Searching crystals that contain silver for a given band gap

We search 10 crystals that contain silver for a band gap of 2.00 eV, allowing 0.06 eV. The candidates are calculated one after another with rSCAN, using GPAW. The geometry of each crystal was taken from a previous relaxation with PBE. We already know the mean atomic mass of each candidate. The values are these:

```
candidate,mean atomic mass (u)
K2AgP (Cmcm),54.26
InCuAg5Sn (Pmm2),104.55
Al2CuAgS4 (I-4),44.20
In2NiCu2Ag (P-6m2),87.22
CoAg (WC type),83.40
Ag3TeS3Cl (R3m),72.86
K2AgAs (Cmcm),65.25
GaAgO2 (P6_3/mmc),52.40
Co3Ni2Ag (P-3m1),67.01
K4Ag2AsP (Amm2),59.75
```

In crystals that contain silver, as earlier results show, the band gap is mostly smaller where the mean atomic mass is higher. This points to which candidate to take.

First, Co3Ni2Ag is calculated. The result is 0.00 eV.

Since the value is too low, we choose Al2CuAgS4, whose mean atomic mass is lower, at 44.20 u. Its result is 2.02 eV.

Since this result lies within the tolerance, this crystal is the one sought.